From a set of 10 crystals of space group Cm, a crystal with a maximum zone-centre phonon frequency without LO shift of 390.7 cm⁻¹, within 30.0 cm⁻¹, is to be found by successive PBEsol calculations with VASP 6.6.1. Earlier calculations provide the mean nearest-neighbour distance of every candidate, and these values are collected below.

<table>
<tr><th>candidate</th><th>mean nearest-neighbour distance (Å)</th></tr>
<tr><td>Al2CdSnSb4</td><td>2.6981</td></tr>
<tr><td>Mg6Te5Se</td><td>2.7166</td></tr>
<tr><td>Be5HgTe6</td><td>2.4542</td></tr>
<tr><td>GaInB2N4</td><td>1.7008</td></tr>
<tr><td>Sc2SiSnO7</td><td>1.8228</td></tr>
<tr><td>AlGa2AsP2</td><td>2.3715</td></tr>
<tr><td>GaIn2As2P</td><td>2.4571</td></tr>
<tr><td>AlIn2As2P</td><td>2.4598</td></tr>
<tr><td>Al2GaInN4</td><td>1.9285</td></tr>
<tr><td>Ca2Si2As3Br3</td><td>2.5487</td></tr>
</table>

The choice of candidates is guided by earlier results for crystals of space group Cm, in which those with a larger mean nearest-neighbour distance mostly show a lower maximum zone-centre phonon frequency without LO shift.

A value of 279.2 cm⁻¹ is obtained for Mg6Te5Se, the first candidate.

The value falls short of the target, so a candidate with a smaller mean nearest-neighbour distance is chosen. For Ca2Si2As3Br3 (2.5487 Å), 390.7 cm⁻¹ is obtained.

This result is within the tolerance, so this crystal was identified as the one sought.